The task is to find, among 9 crystals of space group Cmmm, a crystal whose density is 6.3 g/cm³ to within 0.1 g/cm³. I run PBE calculations in VASP 6.6.1 for one candidate after another. As a guide, here is the known mean atomic mass of each candidate.

\begin{tabular}{lr}
\hline
candidate & mean atomic mass (u) \\
\hline
IrRuO4 & 59.55 \\
GaAuTe2 & 130.47 \\
VBiN2F2 & 54.32 \\
Hg4Te3S & 152.15 \\
TiTaO4 & 48.80 \\
Zr2HfPb3O9 & 75.10 \\
Zr3HfC4 & 62.53 \\
Mg3HgO4 & 42.19 \\
Zr3HfS4O4 & 53.70 \\
\hline
\end{tabular}

Earlier results on crystals of space group Cmmm link a higher mean atomic mass to a higher density in most cases, and I rely on that when picking candidates. I start with Hg4Te3S, whose density comes out as 8.7 g/cm³. The result lies above the target. Next I take Zr2HfPb3O9, with a lower mean atomic mass of 75.10 u, and obtain 8.5 g/cm³. Since the value is too high, I choose a crystal with a lower mean atomic mass, namely Mg3HgO4 at 42.19 u. Its result is 6.3 g/cm³. So this is the crystal the search was after, and I stop here.